Which of 15 crystals of four elements reaches a band gap of 0.886 eV, within 0.200 eV? To answer this, I computed the band gap of one candidate at a time with PBEsol in ABINIT.

Table 1 lists the formation energy of each candidate, taken from earlier calculations.

| candidate | structure | formation energy (eV/atom) |
|---|---|---|
| Cs2Pb2Br3Cl3 | P-4m2 | −1.4786 |
| BaSbClO2 | Cmcm | −2.1425 |
| BaZr2PbO6 | Amm2 | −2.9417 |
| Y2ScInN4 | R3m | −1.4014 |
| NaLiTa2Se6 | Cmmm | −0.6894 |
| Na3LiNb4N8 | R-3m | −0.9433 |
| Ba2SrHf3O9 | Cmmm | −3.4436 |
| Zn2GaIn3O8 | R-3m | −1.6074 |
| GaCuTeO | P3m1 | −0.4149 |
| Rb2KTaO8 | I-42m | −1.4737 |
| LuAl2GaO6 | R3 | −2.8835 |
| CsNaGeF6 | F-43m | −2.7052 |
| Na2ScInO4 | P-3m1 | −2.0398 |
| LiGeNO | Pca2_1 | −1.2701 |
| Li2GeTeO6 | R3 | −1.6319 |

The choice of candidates was guided by earlier results for crystals of four elements, in which a higher formation energy was mostly accompanied by a smaller band gap.

I started the search with BaSbClO2, whose band gap came out as 2.910 eV.

The value exceeds the target. I therefore chose a candidate with a higher formation energy, namely Na3LiNb4N8 (−0.9433 eV/atom), and obtained 1.000 eV.

This matches the target of 0.886 eV within the tolerance, so the search ended here after two runs.